The task is to find which of 14 crystals of space group Imm2 that contain phosphorus has a Debye temperature of 205.3 K, within 40.0 K. The Debye temperature is calculated with PET-OMAD-S in UPET, one candidate at a time.

Earlier calculations give the mean nearest-neighbour distance of every candidate. These values are collected in the following table.

| candidate | mean nearest-neighbour distance (Å) |
|---|---|
| Al2Ga2InP5 | 2.3831 |
| Ga5Bi3P2 | 2.4991 |
| AlB2P3 | 2.0325 |
| Nb6AsP5 | 2.5232 |
| Al2InP3 | 2.3907 |
| Ga3As2P | 2.3867 |
| In3Sb2P | 2.6422 |
| B3PN2 | 1.6438 |
| Ga2InP3 | 2.3830 |
| B3P2N | 1.7140 |
| Al3PN2 | 1.9765 |
| AlIn6BP6N2 | 2.1562 |
| Al2InAsP2 | 2.4220 |
| Ga3Sb2P | 2.4561 |

In earlier results for crystals of space group Imm2 that contain phosphorus, the crystals whose mean nearest-neighbour distance is larger mostly have a Debye temperature that is lower. This trend guides the choice.

The first candidate is Al2Ga2InP5, whose Debye temperature comes out as 394.6 K. To bring the value down, we move to a larger mean nearest-neighbour distance and take Nb6AsP5, at 2.5232 Å. The calculation gives 479.4 K. With Nb6AsP5 the value moved the wrong way. The mean nearest-neighbour distance guides the search, but it does not decide everything, and we carry on. To bring the value down, we move to a larger mean nearest-neighbour distance and take In3Sb2P, at 2.6422 Å. The calculation gives 207.4 K. This crystal satisfies the search, which ends here after three runs.